### Finding the thickness of a film with (111) faces that gives Mg2Ge (antifluorite) a target band gap

Here we search for the thickness of a film with (111) faces that brings the band gap of Mg2Ge (antifluorite) to 1.23 eV within 0.02 eV, using HSE06@PBE in GPAW. Keep in mind that the structures were not relaxed with the same method: the relaxation was done with r2SCAN. Only 3.7, 7.4, 11 and 14.7 Å can be chosen as settings for a run.

We start at 11 Å and obtain 0.96 eV. That is too low, and from a single run we cannot tell which way to go. A second run at 14.7 Å gives 0.85 eV. The direction was wrong, so we go to the other side, to 7.4 Å, and get 1.16 eV. We keep going the same way, to 3.7 Å, and obtain 1.22 eV. Since this lies within the tolerance, we stop here.